The question is which of 9 crystals that contain antimony has an effective electron mass of 0.07 mₑ, within 0.01 mₑ. The effective electron mass is calculated one candidate at a time with PBE+D3(BJ) in VASP 6.6.1. The geometries used here come from an earlier relaxation with PBEsol.

The candidates and their band gaps, known from earlier calculations, are shown in the table below.

| candidate | structure | band gap (eV) |
|---|---|---|
| AlIn2Sb2P | Cm | 0.348 |
| SrCdSbF | P4/nmm | 0.754 |
| Al2GaSb2As | Cm | 0.359 |
| Al3SbAsP | Pmm2 | 0.691 |
| GaBSbAs | R3m | 0.621 |
| Al3Sb2P | Imm2 | 0.861 |
| Al2InSbAs2 | Imm2 | 0.621 |
| AlGa4SbAs4 | I-4m2 | 0.421 |
| BiSbO4 | P2_1/c | 1.593 |

Within crystals that contain antimony, the band gaps and effective electron masses from earlier results mostly rise together. A larger band gap thus points to a larger effective electron mass. This guides which candidate is tried next. The calculation for GaBSbAs comes first. It yields 0.30 mₑ. The result exceeds the target. So we choose AlIn2Sb2P, whose band gap is smaller at 0.348 eV. Its result is 0.04 mₑ. The target is estimated at a band gap of about 0.380 eV by a straight line through the last two points, and Al2GaSb2As, with 0.359 eV, is the closest remaining choice. It gives 0.07 mₑ. This crystal meets the requirement. The search ends after three runs.